The question considered here is which of 12 crystals that contain titanium has a formation energy of -0.53 eV/atom, within 0.10 eV/atom. The formation energy is calculated for one candidate at a time with PBE in Quantum ESPRESSO.

For each of the candidates, the mean nearest-neighbour distance is already known from previous calculations and is shown below.

```
candidate     structure  mean nearest-neighbour distance (Å)
HfTiCo3Si3Ge         Pm                                 2.39
ZrTiO4            I-4m2                                 2.00
TiZnO3              R-3                                 1.91
TiAl2Cu             R3m                                 2.69
TiPd               Pmma                                 2.74
Zr3TiO8            Amm2                                 2.01
Ti2CrCN2          P-3m1                                 2.11
HfTiPb2O6           R3m                                 2.07
TiNbMo2            Imm2                                 2.72
TiGeO3             Amm2                                 1.86
TiN           rock salt                                 2.12
Sr2ZrTiO6          Pmna                                 2.12
```

The selection is guided by a trend found earlier for crystals that contain titanium: those with a larger mean nearest-neighbour distance tend to have a higher formation energy.

The search begins with Sr2ZrTiO6. Its formation energy is calculated to be -3.17 eV/atom. As the result falls short of the target, the next candidate should have a larger mean nearest-neighbour distance. TiPd, with 2.74 Å, gives -0.54 eV/atom. This crystal therefore meets the requirement, and the search ends.